**The uniaxial stress of GaAs (zinc blende) as a function of strain along [110] under uniaxial stress: locating the target**

For GaAs (zinc blende), we are looking for the strain along [110] under uniaxial stress that gives a uniaxial stress of -3.007 GPa within 0.300 GPa. Each run is a PBEsol calculation in VASP. Only -2.4, -1.2, +1.2 and +2.4 % are open to us as settings for the runs.

The first run, at +2.4 %, gives 2.522 GPa. So far the result is too high. Since more stretching needs more tensile stress, we moved to -1.2 % next, and that gave -1.405 GPa. The linear estimate from the two most recent runs is about -2.7 %, so we went to the nearest available setting, -2.4 %. That gives -2.882 GPa. That is within the tolerance, so the search ends here after three runs.